The task is to find the share of Br replaced by H at which KBr (rock salt) has a lattice parameter a of 6.240 Å, within 0.050 Å. Calculations with PBEsol in Quantum ESPRESSO 7.5 provide the answer. You can run the calculation only at 0, 25, 50, 75 and 100 %.

The search begins at 25 %, which gives 6.417 Å.

Too high, and with only one point you cannot tell the direction. The next run, at 50 %, gives 6.263 Å.

That meets the target within the tolerance. The search ends here, after two runs.